# Choosing biaxial strain in the (11-20) plane to set the volume per atom of In2AsN (R3m)

Question: what biaxial strain in the (11-20) plane gives In2AsN (R3m) a volume per atom of 22.16 Å³, within 0.02 Å³? The runs below use PBE as implemented in VASP. Available settings: -0.5, 0, +0.5 and +1 %. Calculations at other settings are not possible.

I start at 0 % and obtain 22.29 Å³. The value so far is too high. Since stretching a crystal usually gives it more volume, I moved to -0.5 %, which gives 22.17 Å³. The value is close enough to 22.16 Å³, so I end the search after two runs.